# Finding a crystal with a target minimum direct gap among crystals that contain lead

Suppose we need a crystal with a minimum direct gap of 4.39 eV, within 0.10 eV, and we have 12 crystals that contain lead to choose from. The minimum direct gap is calculated with PBE0@PBE in GPAW, one candidate at a time. The geometry of each crystal was taken from a previous relaxation, which used r2SCAN as its method.

The table below gives the mean atomic mass of each candidate, a value we already know before the search begins.

```
candidate            structure  mean atomic mass (u)
WPb2O5                    C2/m                  84.8
Zr2Pb4Sb2O13              Imm2                  69.7
CsPbI3        cubic perovskite                 144.2
HfSnPb2O6               P4/mmm                  80.8
Sr2HfPbO6                Fm-3m                  65.7
CdPbSeS                   Pmm2                 107.7
ZrHfPb2O6                Fm-3m                  78.0
K2GePbO4                    C2                  52.8
PbSbS2Br                  C2/m                  94.6
ZrSnPb2O6                 Amm2                  72.0
Pb2SbBr                   P3m1                 154.0
ZrSnPb2Se6                  Cm                 109.8
```

For crystals that contain lead, earlier results suggest that a higher mean atomic mass usually goes together with a smaller minimum direct gap. This gives us a useful hint about which candidate to try next.

To get started, we calculate Sr2HfPbO6 and obtain 5.01 eV. The result is too high. Following our rule, we turn to HfSnPb2O6, which has a higher mean atomic mass of 80.8 u, and obtain 4.32 eV. That is close enough to 4.39 eV, which makes this crystal the one we wanted. We needed two runs to find it.